Calculations at the PBEsol level in VASP 6.6.1 are used here to find, one by one, which of 10 crystals of space group P-4m2 that contain tellurium has a formation energy of -0.18 eV/atom, within 0.02 eV/atom.

For all candidates the mean atomic mass is known in advance, as the table shows.

```
candidate    mean atomic mass (u)
MgMn3Te4                     87.4
Zn3CdTe4                    102.4
Zn2TeSe                      84.3
Mn2TeO                       63.4
Zr2GaBiTe2                  119.4
Hg2TeSe                     151.9
Cd4TeS3                      84.2
Bi2TeCl2O                   105.4
Li12MoTeN8                   19.0
Cs2K3CuTeO2                  67.4
```

Among crystals of space group P-4m2 that contain tellurium, a higher mean atomic mass has mostly gone with a higher formation energy in earlier results, and the choice here follows this.

The first candidate is Zn3CdTe4, with a formation energy of -0.39 eV/atom.

Too low. Next is Zr2GaBiTe2, whose mean atomic mass of 119.4 u is higher, with a result of -0.72 eV/atom.

Contrary to the rule of thumb, the value for Zr2GaBiTe2 lies further off, so mean atomic mass does not settle everything. The search goes on from here. Since the result is too low, Hg2TeSe is chosen next for its higher mean atomic mass of 151.9 u, and it gives -0.16 eV/atom.

Being within the tolerance, this crystal concludes the search.